We searched for the thickness of a film with (001) faces that brings the work function of Ru (fcc) to 4.739 eV within 0.006 eV, calculating each setting with PBE in VASP. The available runs are restricted to 3.8, 9.5, 15.2 and 21 Å, and intermediate settings were not computed.

A first calculation at 15.2 Å yields 4.847 eV.

As the result is too high and the direction is not yet known, a second run at 9.5 Å followed, giving 4.831 eV.

Since the value moved toward the target without reaching it, we went on to 3.8 Å, which yields 4.736 eV.

The target, 4.739 eV, is thus reached within the tolerance after three runs, and the search ends.